The question is which of 10 films that contain bismuth has an ionisation energy of 2.920 eV, within 0.100 eV. The ionisation energy is calculated with HSE06@PBE in GPAW 26.7.0, one candidate at a time. Before these calculations, the structures had been relaxed with a different method, PBE.

Previous calculations have already provided the band gap of all candidates, as shown here:

```
candidate            crystal structure                    film  band gap (eV)
LaAl2BiO6(100)                   I-42m                  10.7 Å           3.83
In2BiSb(110)                         –  9 Å, Bi at the surface           0.98
YBiO3(11-20)                      P3m1                   7.5 Å           3.78
BiSbSe3(100)                      Pnma                   5.8 Å           1.45
Al4Ga6Bi5Sb5(11-20)                  –  9 Å, Bi at the surface           1.01
BaLiBi(10-10)                    P-62m                  21.8 Å           0.97
KBiO3(11-20)                      R-3c                   6.0 Å           1.27
KBiS2(11-20)                      R-3m                   8.3 Å           2.72
NbBiO4(010)                       P2/c                  11.5 Å           4.10
LiBiO3(11-20)                     R-3c                  10.9 Å           1.09
```

For films that contain bismuth, previous results suggest that the band gap and the ionisation energy tend to rise together. So a candidate with a larger band gap is likely to have a higher ionisation energy as well. The calculation for KBiO3(11-20), the first candidate, gives 7.074 eV. We are above the target, so I chose In2BiSb(110), which has a smaller band gap (0.98 eV). The calculation gives 4.423 eV. To bring the value down, the next candidate needs a smaller band gap. That is BaLiBi(10-10), with 0.97 eV, which gives 2.940 eV. So this crystal is the one, found after three runs.